To find the thickness of a hydrogen-capped film with (010) faces at which Si3Sn (Fmm2) attains an ionisation energy of 4.50 eV, within 0.04 eV, we performed a series of PBEsol calculations with GPAW. Structural relaxation had been carried out separately with r2SCAN before the properties were computed. Since runs are possible only at 4.8, 9.6, 14.5 and 19.3 Å, the answer is restricted to these values.

We began at 14.5 Å, where the calculation yields 4.36 eV. Being too low, this result called for a second run to establish the direction of change. At 4.8 Å, we obtain 5.00 eV. Because the values at 4.8 Å and 14.5 Å lie on either side of the target, the following run was placed at 9.6 Å, in between, and gives 4.52 eV. This is close enough to the target of 4.50 eV to fall within the tolerance, which ended the search.